At which biaxial strain in the (0001) plane does the mean nearest-neighbour distance of LaYAl2O6 (R32) equal 2.0321 Å, within 0.0030 Å? PBE calculations in VASP are used to answer this. Runs are available at -2.4, -1.2, 0, +1.2 and +2.4 % and at no intermediate or further settings.

The run at +1.2 % is the first and gives 2.0172 Å. It is known that stretching a crystal usually moves its atoms apart. With the current value too low, this points to +2.4 % as the next setting. The run gave 2.0321 Å. Since this is close enough to 2.0321 Å, the search is complete.